Which of 14 crystals of three elements has a net spin moment per atom of 0.423 μB, within 0.070 μB? The net spin moment per atom is calculated with PBE in SIESTA, one candidate at a time. Earlier calculations give the mean nearest-neighbour distance of each candidate, as listed below.

| candidate | structure | mean nearest-neighbour distance (Å) |
|---|---|---|
| MnCr2S4 | spinel | 2.3929 |
| CoNi2Rh | C2/m | 2.5218 |
| MgCrF4 | Cmmm | 2.0228 |
| NiCuRh | Imm2 | 2.5761 |
| HfVS4 | P-4m2 | 2.4874 |
| TiV3O8 | Immm | 1.9215 |
| TaCrN2 | P4/mmm | 2.1345 |
| CrFeNi2 | P4mm | 2.4643 |
| TiCrO3 | R-3 | 1.9905 |
| Fe2CoAu | Pmmm | 2.5063 |
| MnFePd2 | P4/mmm | 2.7020 |
| TiTaO4 | P-4m2 | 1.9849 |
| KMnF3 | cubic perovskite | 2.2838 |
| MnNi2Sn | Heusler | 2.6248 |

The choice rests on earlier results for crystals of three elements, in which a larger mean nearest-neighbour distance mostly comes with a larger net spin moment per atom. The first calculation, for MnFePd2, gives 1.929 μB. That lies above the target. Choosing a smaller mean nearest-neighbour distance leads to MgCrF4, at 2.0228 Å, which gives 0.667 μB. Too high, so the search moves to a smaller mean nearest-neighbour distance. TiV3O8, at 1.9215 Å, gives 0.250 μB. The last two results, joined by a straight line, suggest a mean nearest-neighbour distance of about 1.9635 Å. Among the remaining crystals, TiTaO4 at 1.9849 Å is closest. It gives 0.152 μB. Against expectation, the value for TiTaO4 moves off target. Other factors besides mean nearest-neighbour distance play a part, and the search goes on. Since the value is too low, TiCrO3 follows, with its larger mean nearest-neighbour distance of 1.9905 Å. The result is 0.438 μB. Its result matches the target of 0.423 μB within the tolerance, and the search stops after five runs.